The target is a density of 5.19 g/cm³ for Al4In2Sb5N (P3m1), with an accepted deviation of 0.03 g/cm³. The required pressure is found from a series of PBEsol calculations in VASP 6.6.1. No setting other than 0, 1.5, 3, 4.5 and 6 GPa can be used in a run.

A first calculation at 0 GPa yields 4.81 g/cm³. The next setting is 1.5 GPa, since the value so far is too low and pressure raises the density. The run with 1.5 GPa returns 4.95 g/cm³. From a linear estimate based on the last two results, the target is expected near 4.1 GPa. The closest setting that can be used is 4.5 GPa, where 5.19 g/cm³ is obtained. This result is accepted as within the tolerance, and the search is concluded.

The runs described in this section are collected below in the sequence in which they were made.

```
pressure (GPa),density (g/cm³)
0,4.81
1.5,4.95
4.5,5.19
```